Which share of Cd replaced by Zn gives Cd4Te2SeS (Cm) a volume per atom of 25.666 Å³, within 0.300 Å³? Calculations with PET-OMat-S, carried out in UPET 0.3.1, settle this. The accessible settings are limited to 0, 12.5, 50, 87.5 and 100 %.

A first run at 0 % gives 32.012 Å³. The first run used an extreme setting, and its value was too high. Only settings on one side therefore remain. The next run uses 50 %. It gives 28.709 Å³. A straight line through the last two runs reaches the target at about 96 %. The nearest available setting is 100 %, which gives 25.656 Å³. The target of 25.666 Å³ is thus met within the tolerance. The search ends after three runs.